The goal is a volume per atom of 12.72 Å³ for AlN (P4_2/mnm), with a tolerance of 0.20 Å³. We vary the share of Al replaced by Sc and calculate each case with PBEsol in VASP. The available settings are limited to 0, 25, 50, 75 and 100 %. Other settings cannot be computed.

A first calculation at 25 % gives 11.80 Å³. This falls short of the target. A single run cannot tell us which way to move, so we add a run at 75 %. It gives 13.69 Å³. The last two runs define a straight line. It meets the target at about 49 %, so we take the nearest setting, 50 %. The result is 12.78 Å³. This is within the tolerance of the target, so the search ends after three runs.